This section determines, by PBE+D3(BJ) calculations in SIESTA 5.4.2, the biaxial strain in the (100) plane that brings the density of GaB2P3 (Cmc2_1) to 3.50 g/cm³ within 0.01 g/cm³. Only the settings -1.2, 0, +1.2 and +2.4 % can be computed.

At 0 % the calculation yields 3.57 g/cm³. The current result is too high, and stretching a crystal usually lowers its density. The search therefore moves to +2.4 %. Result: 3.43 g/cm³. Assuming a straight line through the last two results, the target lies near +1.2 %. The run is made at the closest available setting, +1.2 %, and gives 3.50 g/cm³. At +1.2 %, with 3.50 g/cm³, the target of 3.50 g/cm³ is met after three runs.

A complete record of the runs, in the order carried out, is given below.

| strain (%) | density (g/cm³) |
|---|---|
| 0 | 3.57 |
| 2.4 | 3.43 |
| 1.2 | 3.50 |